## A crystal with the wanted defect formation energy, picked from scandium vacancies

Which of these 12 scandium vacancies has a defect formation energy of 8.1 eV, give or take 0.4 eV? We work through them one by one with PBEsol runs in VASP 6.6.1. The table below gives the outward shift of the neighbours of each candidate, taken from earlier calculations.

| candidate | crystal structure | defect | mean outward shift of neighbours (Å) |
|---|---|---|---|
| Sc2GaN3 | P3m1 | Sc vacancy (site 2 of 4), cell of 35 atoms | 0.2 |
| ScAl3 | Cu3Au type | Sc vacancy, cell of 31 atoms | -0.1 |
| ScBiSO2 | P-6m2 | Sc vacancy, cell of 29 atoms | 0.4 |
| Mg2Sc | P6_3/mmc | Sc vacancy, cell of 23 atoms | 0.0 |
| Sc2Ni2SnTe | R3m | Sc vacancy (site 1 of 2), cell of 23 atoms | 0.0 |
| ScTaC2 | R-3m | Sc vacancy, cell of 27 atoms | 0.1 |
| ScGaCu2O4 | P-3m1 | Sc vacancy, cell of 31 atoms | 0.2 |
| YScAl2N4 | R-3m | Sc vacancy, cell of 31 atoms | 0.1 |
| Sc3AlN4 | P4/mmm | Sc vacancy (site 2 of 2), cell of 31 atoms | 0.1 |
| ScGaInN3 | Imm2 | Sc vacancy, −2.4% biaxial strain in the (001) plane, cell of 29 atoms | 0.1 |
| ScAl2InN4 | P2/m | Sc vacancy, cell of 31 atoms | 0.1 |
| ScSn3 | P6_3/mmc | Sc vacancy, cell of 23 atoms | 0.0 |

Earlier results for scandium vacancies show that those with a larger outward shift of the neighbours mostly have a higher defect formation energy, which helps pick the next candidate.

Run 1 is the Sc vacancy in ScSn3, and the defect formation energy comes out as 1.5 eV. Too low, so we chose the Sc vacancy in Sc2GaN3, with a larger outward shift of the neighbours of 0.2 Å. It gives 10.6 eV. Since the value exceeds the target, the next candidate is the Sc vacancy in ScTaC2, whose outward shift of the neighbours is smaller at 0.1 Å. Its result is 8.1 eV. That matches 8.1 eV within the tolerance, so this is our crystal.